So here's the problem: for Rh (fcc), what biaxial strain in the (110) plane gives a strain normal to the plane of 1.4 %, to within 0.1 %? We'll work it out with r2SCAN calculations in VASP 6.6.1. We can only run the calculation at a fixed set of settings, namely -2, -1, +1 and +2 %.

We start at +2 % and get −1.1 %.

The value so far is too low. We know that a crystal that is stretched in a plane usually gets thinner across it, so the next setting should lie on the side that corrects this. That points to +1 %, which gives −0.6 %.

If we draw a straight line through the last two runs, it reaches the target at about −3.0 %. The nearest setting we can use is −2 %, and that gives 1.4 %.

That is within the tolerance, so the search ends here, after three runs.

To keep track, the table below lists every run so far in the order it was carried out.

```
strain (%)  normal strain (%)
2                        −1.1
1                        −0.6
−2                        1.4
```